**Matching a target ionisation energy within films with (001) faces**

Which of 12 films with (001) faces has an ionisation energy of 7.190 eV, within 0.100 eV? The ionisation energy is calculated for one candidate at a time with PBEsol in the unnamed plane-wave code. The table below lists the mean nearest-neighbour distance of every candidate, taken from earlier calculations.

```
candidate         crystal structure                     film  mean nearest-neighbour distance (Å)
GaInO3(001)                    C2/m                    5.9 Å                               1.8885
WPbO4(001)                   I4_1/a                   14.9 Å                               1.9159
GeO2(001)                  P4_12_12                   14.4 Å                               1.7342
SnSe(001)                 rock salt                    8.9 Å                               2.8763
Sr5TeSe4(001)                  I4/m                    9.4 Å                               3.0770
ZrHfO4(001)                 P-42_1m                   12.9 Å                               1.9959
FeSbTe(001)                  P2_1/c                   17.6 Å                               2.4724
ZrS2(001)                    P2_1/c                    6.2 Å                               2.4232
Sr10Br2N5F3(001)                  –  13 Å, Br at the surface                               2.5701
TaInSe2S2(001)               P2_1/c                    6.3 Å                               2.4054
YGaO3(001)                     C2/m                   12.0 Å                               1.9124
ScN(001)                  rock salt                    6.7 Å                               2.1785
```

For films with (001) faces, earlier results suggest that the ionisation energy is mostly lower where the mean nearest-neighbour distance is larger. The choice of candidates follows this trend.

For the first candidate, TaInSe2S2(001), the result is 5.699 eV. To bring the value up, a crystal with a smaller mean nearest-neighbour distance is chosen: ZrHfO4(001), at 1.9959 Å. It gives 5.764 eV. The value falls short of the target. Next is GeO2(001), which has a smaller mean nearest-neighbour distance (1.7342 Å), and it gives 8.071 eV. A straight line through the last two results puts the target at a mean nearest-neighbour distance of about 1.8341 Å. Among the crystals left, GaInO3(001) comes nearest, at 1.8885 Å, and gives 6.655 eV. The search ended without a match. Judging by the results so far and the rule that guided the search, the wanted crystal should have a mean nearest-neighbour distance between 1.7342 Å and 1.8885 Å, but none of the untried candidates falls in that range. The closest result was that of GaInO3(001), at 6.655 eV.